**Determination of the biaxial strain in the (001) plane that sets the minimum direct gap of K2SiF6 (Fm-3m)**

Target: a minimum direct gap of 7.33 eV for K2SiF6 (Fm-3m), within 0.01 eV. Parameter: biaxial strain in the (001) plane. Method: PBEsol in VASP. Permitted settings for the runs: 0, +0.75, +1.5 and +2.25 %.

At 0 %, the calculated value is 7.48 eV. Starting from an end setting gave a result that is too high. The search therefore proceeds in the one direction left open, to +0.75 %, where the result is 7.43 eV. A straight line through the last two points meets the target at about +2.25 %, so the next run is at +2.25 %, the nearest available setting. It gives 7.33 eV. This meets the target of 7.33 eV within the tolerance, and the search stops here.